We look for the strain along [11-20] under uniaxial stress at which LiGaO2 (R-3m) has a volume per atom of 8.79 Å³, within 0.01 Å³, using MACE-MPA-0+D3(BJ) calculations in MACE. Calculations are available only at the following settings: -1.2, 0, +1.2 and +2.4 %.

A first calculation at +1.2 % yields 8.85 Å³. So far the result is too high. It is known that stretching a crystal usually gives it more volume. The search therefore continues with 0 % and obtains 8.79 Å³. Here the result meets the tolerance, and the search ends.